Target for this series: a volume per atom of 29.68 Å³ for Cs2LiYCl6 (Fm-3m), within 0.04 Å³, by adjusting the biaxial strain in the (110) plane. Calculations are done with PBE in VASP 6.6.1. It should be recorded that runs were possible at -1, -0.5, 0, +0.5 and +1 % and at no other settings.

The series began at 0 %, with a result of 29.88 Å³. Given that stretching a crystal usually gives it more volume, a value that is too high indicates on which side the next setting should lie. Accordingly, -1 % was chosen and gave 29.51 Å³. A straight line through the last two runs reaches the target at about -0.54 %. The nearest available setting, -0.5 %, gave 29.70 Å³. The result agrees with the target of 29.68 Å³ within the tolerance, so no further runs are needed. The search took three runs.